The question here is at which share of Te replaced by S the lattice parameter b of MgTe (wurtzite) reaches 7.6548 Å, within 0.0500 Å. We answer it with r2SCAN calculations in VASP. Runs can be done at 0, 25, 50, 75 and 100 %, but not at any setting in between or beyond.

At 75 %, the first result is 7.1736 Å. That is too low, and one run does not show which way to go, so a second run is made at 50 %. It gives 7.3930 Å. A linear estimate from the last two runs points to about 20 %. We use 25 %, the nearest setting we can run, and obtain 7.6584 Å. That falls close enough to 7.6548 Å, and the search is done.